# Setting the volume per atom of HfN (rock salt) by adjusting the pressure

Here the goal is a volume per atom of 11.47 Å³ for HfN (rock salt), within 0.01 Å³, and the setting to vary is pressure. All runs use PBE in VASP. As for the grid, it covers 0, 1.5, 3 and 4.5 GPa and nothing in between, since no other settings could be run.

First try: 0 GPa, which gives 11.65 Å³. So far the result is too high, and pressure lowers the volume per atom. That points to 1.5 GPa, and running it gave 11.59 Å³. The last two results, joined by a straight line, hit the target at roughly 4.5 GPa. So next is 4.5 GPa, giving 11.47 Å³. With that, the target is met within tolerance and no further runs are needed.

For reference, this table lists every run from the steps above, in order.

```
pressure (GPa),volume per atom (Å³)
0,11.65
1.5,11.59
4.5,11.47
```